# Searching crystals that contain barium for a set band gap

The task was to find, among 12 crystals that contain barium, one whose band gap was 4.84 eV within 0.30 eV. Candidates were calculated one at a time with HSE06 in VASP 6.6.1. The structures had been relaxed beforehand with PBEsol. The table gives the mean atomic mass of each candidate, known in advance.

```
candidate          structure  mean atomic mass (u)
BaPb3Se4               Pm-3m                   134
Ba2ZrO4               I4/mmm                    61
BaCa2Sb2               P-3m1                    92
BaF2                fluorite                    58
BaLiH3      cubic perovskite                    29
Ba3TiO5               I4/mcm                    60
Ba2NiWO6               Fm-3m                    61
BaTiSe3                 P3m1                    84
BaSr2Zr3O9             P-3m1                    49
BaF2                    Pnma                    58
Ba2AgIO6               Fm-3m                    61
BaCaLi2Bi2             P-3m1                   102
```

The choice was guided by earlier results for crystals that contain barium: a higher mean atomic mass mostly went with a smaller band gap.

For the first candidate, BaPb3Se4, the band gap came out as 1.06 eV. Since the result was too low, we chose BaCa2Sb2, with a lower mean atomic mass of 92 u. It gave 1.73 eV. The value fell short of the target, so we moved to a lower mean atomic mass and took Ba2NiWO6 (61 u), which gave 3.91 eV. A straight line through the last two results put the target at a mean atomic mass of about 48 u. Of those left, BaSr2Zr3O9 came nearest, at 49 u, and gave 4.83 eV. With this result the crystal was identified, and the search was complete.